Which share of Mo replaced by W brings the lattice parameter a of Mo2SiC (P-6m2) to its target value

Using SevenNet-0 in SevenNet 0.13.0, we searched for the share of Mo replaced by W that brings the lattice parameter a of Mo2SiC (P-6m2) to 2.959 Å, with a tolerance of 0.002 Å. Our runs are restricted to 0, 33.3, 50, 83.3 and 100 %, which means any answer must come from among these points.

We began at 0 % and obtained 2.970 Å. After the first run, made at an extreme of the range, came out too high, the direction of the search was fixed, and the following run at 50 % produced 2.952 Å. The last two runs, joined by a straight line, point to about 31 %. At 33.3 %, the nearest setting we could use, the calculation gave 2.959 Å. The result matches the target of 2.959 Å within the tolerance, and with three runs made the search was finished.